My question here is simple: what pressure brings the band gap of In2AsP (P-4m2) to 0.62 eV, give or take 0.01 eV? To find out, I ran G0W0@PBE calculations in VASP 6.6.1. The structures themselves come from an earlier relaxation with PBEsol. Only the following settings could be computed: 0, 0.5, 1 and 2 GPa.

At 0.5 GPa, the result is 0.66 eV. The value is above the target. With only one point I cannot yet tell the direction, so my second run is at 2 GPa, giving 0.79 eV.

Fitting a straight line to the last two runs points to about 0.04 GPa. The nearest setting, 0 GPa, gives 0.62 eV. This is within the tolerance, so the search is over.

I have gathered all of these runs in the table that follows, listed in the order I ran them.

\begin{tabular}{lr}
\hline
pressure (GPa) & band gap (eV) \\
\hline
0.5 & 0.66 \\
2 & 0.79 \\
0 & 0.62 \\
\hline
\end{tabular}